**Finding a crystal with a chosen shear modulus among crystals of three elements**

Which of 13 crystals of three elements has a shear modulus of 96 GPa, within 3 GPa? The shear modulus is calculated for one candidate at a time with SevenNet-l3i5 in SevenNet.

For each candidate, the volume per atom is already known from earlier calculations:

<table>
<tr><th>candidate</th><th>structure</th><th>volume per atom (Å³)</th></tr>
<tr><td>Hf5S2N5</td><td>C2/m</td><td>14.498</td></tr>
<tr><td>NiPtGe</td><td>P6_3/mmc</td><td>13.613</td></tr>
<tr><td>Co3PdPt2</td><td>P4/mmm</td><td>13.544</td></tr>
<tr><td>CdSiSb2</td><td>I-42d</td><td>31.373</td></tr>
<tr><td>Mg2AgAu</td><td>P4/mmm</td><td>18.279</td></tr>
<tr><td>CoNiB</td><td>Fmmm</td><td>8.748</td></tr>
<tr><td>NaAgSe</td><td>P4/mmm</td><td>24.267</td></tr>
<tr><td>Cs2AuF4</td><td>I4/mmm</td><td>22.354</td></tr>
<tr><td>Si8Ge3C5</td><td>Pm</td><td>13.945</td></tr>
<tr><td>InFe3C</td><td>Pm-3m</td><td>11.535</td></tr>
<tr><td>CaAl2C2</td><td>P-3m1</td><td>13.235</td></tr>
<tr><td>PtRuO4</td><td>Cmmm</td><td>11.175</td></tr>
<tr><td>SiGe3S8</td><td>C2</td><td>24.365</td></tr>
</table>

In earlier results for crystals of three elements, volume per atom and shear modulus have mostly moved in opposite directions, a larger volume per atom going with a lower shear modulus. This helps decide which candidate to try.

The calculation for CdSiSb2, the first candidate, gives 13 GPa.

To bring the value up, a crystal with a smaller volume per atom is chosen: Hf5S2N5, at 14.498 Å³. It gives 70 GPa.

The value falls short of the target. Next is CoNiB, which has a smaller volume per atom (8.748 Å³), and it gives 96 GPa.

That matches the target of 96 GPa, and the search stops with this crystal.